The band gap of SnPbF4 (C222_1) is to be brought to 3.006 eV, within 0.007 eV, by varying the biaxial strain in the (010) plane. Each run is an LDA calculation in VASP. All calculations use structures relaxed earlier with r2SCAN. Runs are possible only at the following settings: -2, -1, 0, +1 and +2 %.

The search starts at +1 %, which gives 3.112 eV. Since the value is too high and the direction is not yet known, the next run is at +2 %. It gives 3.146 eV. Drawing a straight line through the last two results puts the target near −2.1 %. The run at −2 %, the nearest setting, gives 3.007 eV. The target 3.006 eV is met within the tolerance, and the search ends.

The runs above, listed in the order in which they were carried out:

| strain (%) | band gap (eV) |
|---|---|
| 1 | 3.112 |
| 2 | 3.146 |
| −2 | 3.007 |